Strain along [100] under uniaxial stress as a means of setting the uniaxial stress of AlCuTe2 (I-42d)

The aim here is to find the strain along [100] under uniaxial stress for which AlCuTe2 (I-42d) has a uniaxial stress of 0.74 GPa, within 0.07 GPa, using PBEsol calculations in VASP 6.6.1. Runs are limited to -1.6, -0.8, +0.8 and +1.6 %, and no intermediate settings are available.

At -0.8 %, the starting point, the result is -0.36 GPa.

Physically, more stretching needs more tensile stress. As the value so far is too low, the next run was made with +1.6 %, which yields 0.74 GPa. This lies within the tolerance, and the search is complete after two runs in total.